This search covers 11 sheets that contain lead. The target is a band gap of 1.08 eV, within 0.10 eV, and each candidate gets its own optB88-vdW run in CP2K.

Earlier calculations give the mean nearest-neighbour distance of each candidate. They are listed below.

```
candidate	form	mean nearest-neighbour distance (Å)
PbS	single layer	2.70
PbBr2	single layer	3.09
PbCl2	single layer	2.95
PbI2	single layer	3.29
Si3SnPbC3	2 layers	2.08
Pb8SeS7	single layer	2.72
Pb8Se5S3	single layer	2.79
Pb2SeS	single layer	2.77
Tl2GePbTe2	turned 180°, Te over Tl	2.88
Ge5Pb3Se5S3	single layer	2.61
PbO2	single layer	2.26
```

We use a trend from earlier results for sheets that contain lead: where the mean nearest-neighbour distance is larger, the band gap is mostly larger.

First candidate: Si3SnPbC3, with 0.00 eV. Since the result is too low, the next candidate has a larger mean nearest-neighbour distance: PbO2, at 2.26 Å, giving 1.15 eV. This is the crystal we wanted. We stop here.